For Pb3Te2S (I4/mmm), we want a minimum direct gap of 0.68 eV (within 0.01 eV) and ask which biaxial strain in the (001) plane gives it. Calculations with r2SCAN in VASP 6.6.1 were used to find out. The calculations could be done at -1.6, -0.8, 0, +0.8 and +1.6 % only.

At 0 %, the result is 0.58 eV. This is too low, and one run cannot tell us which way to go, so we tried -0.8 % next. It gives 0.51 eV.

A straight line through the last two runs reaches the target at about +1.14 %. The nearest setting we can use is +0.8 %, and it gives 0.64 eV. Drawing a straight line through the last two results puts the target near +1.29 %, so we ran the closest available setting, +1.6 %, and got 0.70 eV. In the end no setting worked. The settings +0.8 % and +1.6 % are neighbours, and 0.68 eV falls between their results, yet both miss the tolerance. The nearest is +1.6 %, giving 0.70 eV, and a linear interpolation puts the target at roughly +1.33 %.

For reference, the following table collects every run described above in the order they were done.

| strain (%) | minimum direct gap (eV) |
|---|---|
| 0 | 0.58 |
| -0.8 | 0.51 |
| 0.8 | 0.64 |
| 1.6 | 0.70 |